### Cadmium vacancies screened for a wanted defect formation energy

Which of 15 cadmium vacancies has a defect formation energy of 4.28 eV, within 0.10 eV? We calculated the defect formation energy with PBE in the unnamed code, one candidate at a time.

Earlier calculations provide the outward shift of the neighbours for all candidates. The table lists them.

| candidate | crystal structure | defect | mean outward shift of neighbours (Å) |
|---|---|---|---|
| MgCd2Te2S | I-4m2 | Cd vacancy, cell of 29 atoms | −0.3 |
| Cd2GeSnO6 | R3 | Cd vacancy (site 2 of 2), cell of 39 atoms | 0.1 |
| ZnCd3Se3S | R3m | Cd vacancy, cell of 31 atoms | −0.1 |
| ZnCd5Se6 | R3 | Cd vacancy (site 3 of 3), cell of 23 atoms | −0.1 |
| Zn3Cd3TeSe3S2 | P31m | Cd vacancy, cell of 35 atoms | −0.2 |
| MgCdSeS | P3m1 | Cd vacancy, cell of 35 atoms | −0.2 |
| ZnCdO2 | Pmm2 | Cd vacancy, +1% biaxial strain in the (100) plane, cell of 31 atoms | 0.1 |
| Cd4Hg2Se5S | Cm | Cd vacancy (site 1 of 4), cell of 35 atoms | −0.2 |
| Cd5Se4S | Imm2 | Cd vacancy (next to 4 Se), cell of 29 atoms | −0.2 |
| CdPbTe2 | R-3m | Cd vacancy, cell of 27 atoms | 0.1 |
| MgCdS2 | P3m1 | Cd vacancy, cell of 35 atoms | 0.0 |
| ZnCdTeSe | R3m | Cd vacancy, cell of 27 atoms | −0.2 |
| Cd3Te2Se | P3m1 | Cd vacancy (next to 3 Se and 1 Te), cell of 23 atoms | −0.1 |
| MgZn3Cd2O6 | Cm | Cd vacancy (site 1 of 2), cell of 35 atoms | 0.1 |
| Zn3Cd2PbSe6 | Cm | Cd vacancy (site 2 of 2), cell of 35 atoms | −0.4 |

Among cadmium vacancies, a larger outward shift of the neighbours mostly goes with a higher defect formation energy, according to earlier results. This trend guided the search. The first calculation, for the Cd vacancy in MgCdSeS, gives 3.40 eV. To raise the result, we chose the Cd vacancy in ZnCd3Se3S, whose outward shift of the neighbours is larger (−0.1 Å). This gives 3.36 eV. The result for the Cd vacancy in ZnCd3Se3S runs against the expected trend. So the outward shift of the neighbours does not fully determine the outcome. To raise the result, we chose the Cd vacancy in Cd2GeSnO6, whose outward shift of the neighbours is larger (0.1 Å). This gives 4.82 eV. A linear estimate places the target near an outward shift of the neighbours of 0.0 Å. The closest remaining candidate is the Cd vacancy in MgCdS2, with 0.0 Å, which gives 4.23 eV. This crystal meets the target of 4.28 eV, and the search ends.